## Using the biaxial strain in the (100) plane to reach a target band gap for Pb4TeSeS2 (Pm)

Suppose we need the band gap of Pb4TeSeS2 (Pm) to be 0.314 eV, to within 0.006 eV. At which biaxial strain in the (100) plane does that happen? Calculations with rev-vdW-DF2 in Quantum ESPRESSO can tell us. In this tutorial, the only settings we can run are 0, +0.75, +1.5 and +2.25 %.

The first calculation, at 0 %, gives 0.334 eV.

The first run already used a setting at the end of the range, and its value came out too high. That leaves only the settings on one side of it, so the next run uses +1.5 %. It gives 0.253 eV.

The runs at 0 % and +1.5 % enclose the target, so we try +0.75 % between them. The result is 0.311 eV.

Here the result matches the target of 0.314 eV within the tolerance, and the search ends.

For a finer answer, interpolation between the runs puts exactly 0.314 eV at roughly +0.652 %.